Which pressure gives Ga2InAs3 (Imm2) a mean nearest-neighbour distance of 2.4643 Å, within 0.0010 Å? Each run is a PBEsol calculation in the unnamed plane-wave code. Runs are limited to 0, 0.5, 1, 1.5 and 2 GPa.

Run 1 at 0 GPa yields 2.4762 Å.

Current value: too high. It is known that pressure usually brings the atoms closer together. This points to 1 GPa as the next setting, and it gives 2.4639 Å.

That is near enough to 2.4643 Å, so the search ends after two runs.

Exactly 2.4643 Å corresponds to about 0.967 GPa, by interpolation.